# Finding the pressure that gives TiSiSn2O8 (P3m1) a desired band gap

The question here is at which pressure the band gap of TiSiSn2O8 (P3m1) reaches 3.169 eV, within 0.020 eV. Calculations with PBE+U in SIESTA are used to answer it. These calculations start from structures previously relaxed with PBEsol. Calculations are available only at the following settings: 0, 1, 2, 3 and 4 GPa.

A first calculation at 0 GPa yields 2.896 eV. The opening run was placed at the edge of the range of settings. Its result fell short of the target, which leaves only the settings on one side to explore. Moving to 1 GPa gives 2.989 eV. A straight line through the last two runs reaches the target at about 2.9 GPa. The nearest available setting is 3 GPa, which gives 3.164 eV. This is close enough to 3.169 eV to end the search, which took three runs in total.